# The strain along [001] under uniaxial stress needed for a set density of MnCoNi6 (Pmm2)

Goal: the strain along [001] under uniaxial stress at which MnCoNi6 (Pmm2) has a density of 8.66 g/cm³, within 0.01 g/cm³. Calculations with MEAM in LAMMPS. Choice of setting is restricted to 0, +1.5, +3 and +4.5 %.

Beginning at +4.5 %: 8.50 g/cm³.

The result so far is too low, and stretching a crystal usually lowers its density. +3 % is therefore next and gives 8.55 g/cm³.

The last two points, joined by a straight line, give about −0.3 %. Closest available is 0 %, giving 8.66 g/cm³.

This is within tolerance, and the search ends after three runs.